The aim is to identify which of 14 crystals that contain zinc has a Debye temperature of 306 K, within 7 K. The Debye temperature is calculated for one candidate at a time, using MACE-MPA-0 in MACE. For all candidates, the mean atomic mass is available in advance. The values are as follows.

```
candidate           mean atomic mass (u)
ZrHfZn (I4mm)                        112
Ca4ZnO5 (I4/mmm)                      31
LuMgZn2 (Heusler)                     83
Zn2SiSnO6 (R-3)                       37
MgZn3Cd2O6 (P3m1)                     45
ZrZn2Al (P4/mmm)                      62
Zn4SeS3 (P-43m)                       55
Ta2ZnCdO7 (Imma)                      59
Ca2ZnO3 (P-3m1)                       32
Zn4Se3S (Pm-3m)                       66
Li2ZnSnS4 (Pmn2_1)                    41
ZnCo2Se4 (spinel)                     71
ZnSn2PbO6 (R3)                        61
MgZn4Cd3O8 (P3m1)                     47
```

Earlier results for crystals that contain zinc show that those with a higher mean atomic mass mostly have a lower Debye temperature. This relation is used to guide the choice of candidates.

The search begins with Ta2ZnCdO7. Its Debye temperature is calculated to be 465 K. The value lies above the target. The search therefore moves to LuMgZn2, whose mean atomic mass of 83 u is higher, and obtains 283 K. On a linear estimate from the last two results, the target corresponds to a mean atomic mass of about 80 u. The candidate nearest to this is ZnCo2Se4, at 71 u, and the calculation gives 309 K. This crystal is therefore the one sought, and the search ends after three runs.